## Search among crystals with the Heusler structure for a crystal with the wanted elastic constant C12

Candidates come from a set of 11 crystals with the Heusler structure, and PET-OMat-S calculations in UPET give the elastic constant C12 of each in turn until one reaches 22 GPa, within 4 GPa.

The following table lists the mean nearest-neighbour distance for each candidate, taken from earlier calculations.

```
candidate  mean nearest-neighbour distance (Å)
CrCo2Si                                  2.441
MgZn2Au                                  2.764
MgAlAg2                                  2.821
Ta2OsW                                   2.782
VPd2Pb                                   2.837
Al2CuAg                                  2.689
AlCo2Mo                                  2.548
Cr2GaCo                                  2.540
Li2TlPb                                  3.053
VCo2Pb                                   2.657
InAg2Au                                  2.905
```

Earlier results for crystals with the Heusler structure show that those with a larger mean nearest-neighbour distance mostly have a lower elastic constant C12. This guides the choice of the next candidate. We start with AlCo2Mo, which gives 173 GPa. Since the value is too high, the next choice is Li2TlPb, with a larger mean nearest-neighbour distance of 3.053 Å. The calculation returns 22 GPa. This meets the target of 22 GPa, and the search stops after two runs.